The target is a density of 8.6 g/cm³, within 0.3 g/cm³, among 14 crystals of space group P-3m1. The density is obtained for one candidate at a time from vdW-DF-cx calculations in SIESTA. Prior to the search, the mean atomic mass of each candidate is known. These values are given below.

```
candidate    mean atomic mass (u)
SiGe                           50
Al6Co2Ni                       38
MgBe2As2                       38
ReWS4                          83
ZrMo2O8                        37
Na2NiO2                        27
Cu2Rh                          77
WMoTe4                        132
ScGaCu2O4                      38
Zr3CN2                         52
Rb3Cr2AgO8                     43
RbK2Cr2AgO8                    36
CdAuSn2                       137
RuMo                           99
```

Among crystals of space group P-3m1, a higher mean atomic mass has mostly gone with a higher density in earlier results, and the search makes use of this. A first calculation for CdAuSn2 yields 9.0 g/cm³. As the value exceeds the target, the next candidate is chosen with a lower mean atomic mass. This is WMoTe4 (132 u), which yields 8.6 g/cm³. This crystal is the one looked for, and no further candidates need to be examined.